At which biaxial strain in the (001) plane does the band gap of KNbO3 (cubic perovskite) reach 1.82 eV, within 0.01 eV? We answer this with r2SCAN calculations in VASP 6.6.1. Structures were taken from an earlier relaxation with PBEsol. The available settings are -2, -1, 0, +1 and +2 %. No other settings can be run.

We start at 0 %. The result is 1.95 eV.

This lies above the target. A second setting, -1 %, is tried to find the direction. The result is 1.97 eV.

The last step went the wrong way. The next run is at +2 %, on the other side. It gives 1.82 eV.

This value is within the tolerance of the target. The search took three runs in total.